### Search among crystals of three elements for a chosen elastic constant C13

PET-OMAD-S calculations in UPET are used to find, among 16 crystals of three elements, one with an elastic constant C13 of 33.12 GPa. A result within 6.00 GPa counts as a match. Candidates are calculated one by one. The table lists the volume per atom of each candidate, taken from earlier calculations.

```
candidate  structure  volume per atom (Å³)
Si7GeC8          R3m                10.538
TiSF2         P4/mmm                17.392
YHfN2           R-3m                12.568
NbAlC2        P6_3mc                13.039
Al2CuAg          R3m                14.958
Cd5Te4Se      I4/mmm                26.128
V3MoN4         P-6m2                 8.740
ZrSiN2        P4/mmm                11.054
Nb2VC3         P-3m1                10.264
Zn2CdS3         P3m1                20.969
Ti3Al3C5    P6_3/mmc                10.537
In6PN5          P3m1                16.903
NbAlRh2       P4/mmm                14.251
In2TeS          R-3m                25.390
Na2CuCl3       P-3m1                19.465
AlIn2Sb3       I-4m2                32.621
```

Among crystals of three elements, those with a larger volume per atom mostly have a lower elastic constant C13. The search uses this as a guide.

Zn2CdS3 is calculated first. It gives 44.71 GPa.

Above the target. The search turns to In2TeS, whose volume per atom is 25.390 Å³, a larger value. Its result is 41.42 GPa.

The result is above the target. The next candidate should have a larger volume per atom. Cd5Te4Se, at 26.128 Å³, gives 28.47 GPa.

This is within tolerance. The search ends with Cd5Te4Se, at 28.47 GPa, after three runs.